The question is which of 11 crystals of two elements has a shear modulus of 29 GPa, to within 2 GPa. Candidates are calculated one after the other with PET-OMAD-S in UPET.

For each candidate, earlier calculations provide the volume per atom. They are summarised below.

| candidate | volume per atom (Å³) |
|---|---|
| Ge11Sn (Cm) | 23.8 |
| TiCu (CsCl type) | 14.0 |
| Nb2C (P-3m1) | 13.8 |
| ScCd (CsCl type) | 21.1 |
| GaF3 (R-3c) | 11.8 |
| PtP2 (Pa-3) | 15.4 |
| PbO (rock salt) | 17.4 |
| CaTl3 (Cu3Au type) | 27.0 |
| ZrHf5 (P-6m2) | 21.6 |
| AgBr (rock salt) | 22.9 |
| CaLa3 (Cu3Au type) | 35.8 |

Among crystals of two elements, a larger volume per atom mostly goes with a smaller value of the shear modulus, according to earlier results. The search uses this relation.

1. For the first candidate, PbO, the shear modulus is 39 GPa.
2. The result is above the target. Moving to a larger volume per atom leads to ScCd, whose volume per atom is 21.1 Å³. The calculation gives 30 GPa.

This crystal is therefore the one sought, and the search ends.